For ScAlN2 (R-3m), the biaxial strain in the (11-20) plane is adjusted until the calculated band gap lies within 0.006 eV of 0.710 eV. All runs use vdW-DF-cx in SIESTA 5.4.2. The set of permitted settings is restricted to -1, 0, +1 and +2 %.

A first calculation at 0 % returns 0.777 eV. Result above target, direction unknown. Second run at +1 %: 0.812 eV.

Wrong direction. Next run at -1 %, on the opposite side: 0.711 eV. The tolerance is met, and no further runs are needed. The search took three runs.

The table gives every run in order of execution.

```
strain (%)  band gap (eV)
0                   0.777
1                   0.812
-1                  0.711
```